The aim is the biaxial strain in the (001) plane giving Zn8Cu5 (I-43m) a volume per atom of 13.407 Å³, within 0.010 Å³, found by PET-OMat-S calculations in UPET. The computed data cover only the settings -1, -0.5, 0, +0.5 and +1 %.

Initially, at -1 %, the value is 13.262 Å³. The result is too low, and because stretching a crystal usually gives it more volume, the correction points toward 0 %. The run there gives 13.405 Å³. This meets the target of 13.407 Å³: at 0 % the value is 13.405 Å³, after two runs.